Picking one of the crystals of space group Aem2 that contain sulfur by its effective electron mass

Using PBEsol in VASP, we calculate the effective electron mass of 9 crystals of space group Aem2 that contain sulfur, one at a time, until we find one at 0.18 mₑ within 0.01 mₑ. Earlier calculations give us a starting point: the band gap of each candidate, shown in the table below.

```
candidate  band gap (eV)
LiGaTeS              0.9
Ga2HgS4              1.0
Zn2GaAgS4            0.7
MgAg2SiS4            1.4
MgAg2GeS4            0.7
Mg4Te2SeS            2.1
Mg2AlAgS4            1.6
GaInHgS4             0.7
ZnCu2GeS4            0.4
```

Earlier results show that, for crystals of space group Aem2 that contain sulfur, the effective electron mass is mostly larger where the band gap is larger. This is the rule we use to pick candidates.

The first candidate is Mg2AlAgS4, and its effective electron mass comes out at 0.23 mₑ. The result is above the target. We therefore move to a smaller band gap and try Ga2HgS4 (1.0 eV), which gives 0.17 mₑ. This is the crystal that meets the target, found after two runs.